## Identifying a crystal of suitable density among crystals of space group P6/mmm

This section searches 11 crystals of space group P6/mmm for a density of 9.2 g/cm³, with a tolerance of 0.2 g/cm³. Each candidate is calculated in turn with MACE-MPA-0 using MACE.

The table below lists each candidate together with its mean atomic mass, which is known beforehand.

```
candidate   mean atomic mass (u)
LaPt5                        186
HfCo6Ge6                      74
CaZrIr6Si4                   116
GdNi5                         75
LuB2                          66
LaPd5                        112
YNi5                          64
Ag2Pb                        141
LaFe3Si2                      60
LaNi5                         72
CdRe3Ge2                     136
```

The choice of candidates is guided by earlier results for crystals of space group P6/mmm, in which a higher mean atomic mass mostly coincides with a higher density.

The first candidate is YNi5, with a density of 7.7 g/cm³. This result is too low, so the next candidate has a higher mean atomic mass: GdNi5, with 75 u. It gives 9.1 g/cm³. This crystal fulfils the condition, which concludes the search.